### Biaxial strain in the (001) plane required for a chosen volume per atom in AgO (P2_1/c)

The aim is to find the biaxial strain in the (001) plane at which AgO (P2_1/c) has a volume per atom of 14.236 Å³ to within 0.020 Å³, using PBE in VASP 6.6.1. Only -0.8, 0, +0.8 and +1.6 % can be used as settings for the runs.

A first calculation at 0 % yields 14.313 Å³. Because stretching a crystal usually gives it more volume, a result that is too high calls for a move towards −0.8 %. That run gives 14.192 Å³. 14.236 Å³ falls between the results for −0.8 % and 0 %, two adjacent settings, but neither result is within the tolerance, so no setting qualifies. The best is −0.8 %, with 14.192 Å³. A straight line between them meets the target at roughly −0.51 %.